There are 9 films with (110) faces that contain bismuth to choose from. We want one with a surface energy of 1.23 J/m², give or take 0.02 J/m². We calculate one candidate at a time with PET-OMAD-S in UPET.

Below is the mean nearest-neighbour distance of each candidate. These numbers are from earlier calculations.

| candidate | crystal structure | film | mean nearest-neighbour distance (Å) |
|---|---|---|---|
| LiBi(110) | P4/mmm | 7.1 Å | 3.11 |
| Na3Bi(110) | Fm-3m | 8.1 Å | 3.17 |
| ScBi(110) | rock salt | 8.4 Å | 2.92 |
| GaBi(110) | zinc blende | 6.7 Å | 2.73 |
| InIrBi(110) | half-Heusler | 11.4 Å | 2.74 |
| NaBi(110) | P4/mmm | 12.0 Å | 3.31 |
| Ti2TaBi(110) | P4/mmm | 4.9 Å | 2.68 |
| Ba2InBi(110) | Amm2 | 7.2 Å | 3.30 |
| CaBi2(110) | Cmcm | 9.1 Å | 3.16 |

For films with (110) faces that contain bismuth, earlier results show that the mean nearest-neighbour distance and the surface energy mostly move in opposite ways. So a larger mean nearest-neighbour distance points to a lower surface energy. I chose candidates with this in mind.

The search begins with InIrBi(110). Its surface energy is 0.83 J/m². Since the result is too low, we look for a smaller mean nearest-neighbour distance. Ti2TaBi(110) has 2.68 Å. Its result is 1.23 J/m². This is within the tolerance of the target. So this is the crystal we were looking for.